# Searching crystals of space group P6_3/mmc for a chosen minimum direct gap

Here are 10 crystals of space group P6_3/mmc. We want one whose minimum direct gap comes to 3.997 eV, within 0.100 eV. Candidates are calculated one after another with HSE06 in VASP 6.6.1. Before these calculations, the structures had already been relaxed with r2SCAN. For every candidate, the mean atomic mass is already known:

```
candidate	mean atomic mass (u)
SnTe	123.2
SrCuSb	91.0
AlAgO2	41.7
CaCN2	20.0
LuAl3C3	41.7
Si	28.1
SrAl2As2	58.3
LiTaS2	63.0
NaTaO2	59.0
K3Sb	59.8
```

In earlier results for crystals of space group P6_3/mmc, those with a higher mean atomic mass mostly had a smaller minimum direct gap. This rule shapes which candidate comes next. We start with LiTaS2. The calculation gives 1.249 eV. The result is too low. The next pick is CaCN2, with a lower mean atomic mass of 20.0 u. It returns 4.806 eV. Following a straight line through the last two points leads to a mean atomic mass of about 29.8 u. Among the remaining crystals, Si is closest, at 28.1 u. It yields 1.736 eV. The search ends here without a match. Judging by the results so far and the rule that guided the search, the wanted crystal should have a mean atomic mass between 20.0 u and 28.1 u. None of the untried candidates falls in that range. The closest result came from CaCN2, with 4.806 eV.